# Finding the pressure at which ZrHfSe4 (P-4m2) reaches a target mean nearest-neighbour distance

We seek the pressure at which the mean nearest-neighbour distance of ZrHfSe4 (P-4m2) reaches 2.643 Å within 0.001 Å, using calculations with PBEsol in GPAW 26.7.0. Runs exist for 0, 1, 2 and 3 GPa and for no other setting.

Starting at 0 GPa, the result is 2.661 Å. Because pressure usually brings the atoms closer together, a value that is too high calls for 2 GPa. This gives 2.649 Å. A linear estimate from the last two runs puts the target at about 3.0 GPa. The nearest setting available is 3 GPa, which gives 2.643 Å. The target of 2.643 Å is thus met within tolerance, after three runs.